Problem: which of 10 crystals of space group P4/mmm has a density of states near the Fermi level of 0.53 states/eV per atom, within 0.02 states/eV per atom? The density of states near the Fermi level is calculated with PBE in VASP, one candidate at a time. The crystal structures were relaxed beforehand with another method, PBEsol.

Each candidate's mean atomic mass is listed here:

| candidate | mean atomic mass (u) |
|---|---|
| HfTi2MoN4 | 53.3 |
| IrRu | 146.6 |
| Fe2Mo2N | 63.5 |
| ZrHgSeO2 | 80.6 |
| HfWO4 | 71.1 |
| Sr2TiCoO6 | 37.8 |
| TiRuCN | 43.7 |
| NiCu | 61.1 |
| ZrWSe4 | 98.5 |
| AuPt | 196.0 |

Among crystals of space group P4/mmm, a higher mean atomic mass has mostly gone with a higher density of states near the Fermi level in earlier results, so the search uses this as a guide.

First comes NiCu. Its density of states near the Fermi level is 0.92 states/eV per atom. Since the value is too high, the search moves to a lower mean atomic mass. The choice is Sr2TiCoO6 (37.8 u), which gives 0.44 states/eV per atom. Drawing a straight line through the last two results gives a mean atomic mass of about 42.2 u for the target. Next, then, is TiRuCN (43.7 u), with 0.84 states/eV per atom. Based on the results so far and the search rule, the mean atomic mass of the wanted crystal should lie between 37.8 u and 43.7 u. None of the untried candidates has a value there, so the search stops without a result. The closest value, 0.44 states/eV per atom, belongs to Sr2TiCoO6.